**The biaxial strain in the (001) plane required for a chosen density in TiVGe4 (F222)**

At which biaxial strain in the (001) plane does the density of TiVGe4 (F222) come to 6.991 g/cm³, to within 0.010 g/cm³? We answer this question with PBEsol calculations in VASP. The admissible settings for a run are 0, +0.8, +1.6 and +2.4 %. No other values can be treated.

A first calculation at +0.8 % gives a value of 7.166 g/cm³. Because stretching a crystal usually lowers its density, a result that is too high tells us on which side of the current setting to look. The next run uses +2.4 % and yields 6.992 g/cm³. The result is within the tolerance, so the target of 6.991 g/cm³ is met and no further runs are needed.